**Finding the uniaxial strain along z that gives Ge2Sb2Te5 (P-3m1) the volume per atom we want**

At which uniaxial strain along z does Ge2Sb2Te5 (P-3m1) reach a volume per atom of 30.68 Å³, within 0.03 Å³? I worked this out with r2SCAN+rVV10 calculations in the unnamed code. Runs are possible at -2.81, 0, +1.22 and +1.49 % and at no setting in between.

Starting at 0 %, the calculation gave 30.22 Å³. With the current value too low, and given that stretching a crystal usually gives it more volume, the sensible next step was +1.49 %. It produced 30.67 Å³. With that, the target of 30.68 Å³ is met within the tolerance, and the search is done.